# A wanted bulk modulus among crystals of space group Cm

Here, 13 crystals of space group Cm are candidates. One of them should have a bulk modulus of 151.2 GPa, within 5.0 GPa. The candidates are calculated one by one with MACE-MPA-0, using MACE. For each candidate, mean nearest-neighbour distance has already been calculated. The results are given in the table.

| candidate | mean nearest-neighbour distance (Å) |
|---|---|
| Zn5FeO6 | 2.0062 |
| Ta3Nb4VC5N3 | 2.1858 |
| Al5GaP3N3 | 2.0699 |
| Al3AsPN | 2.1162 |
| HfSn3Se2S6 | 2.6016 |
| Ge4Sn3C3 | 2.1872 |
| ScGa5N6 | 1.9664 |
| Zr5Se3S | 2.7383 |
| Al3Ga2As3P2 | 2.4098 |
| CoNiSiS4 | 2.2325 |
| LaBi3O8 | 2.1599 |
| PdPt7Si4Ge4 | 2.4571 |
| Mg4ZnHg3Te6Se2 | 2.7149 |

It has been found for crystals of space group Cm that, where the mean nearest-neighbour distance is larger, the bulk modulus is mostly lower. This guides the search.

The search begins with CoNiSiS4. It gives 70.6 GPa.

Too low a value is found. Next comes ScGa5N6, whose mean nearest-neighbour distance is smaller, at 1.9664 Å. The result is 150.7 GPa.

The crystal sought has therefore been found.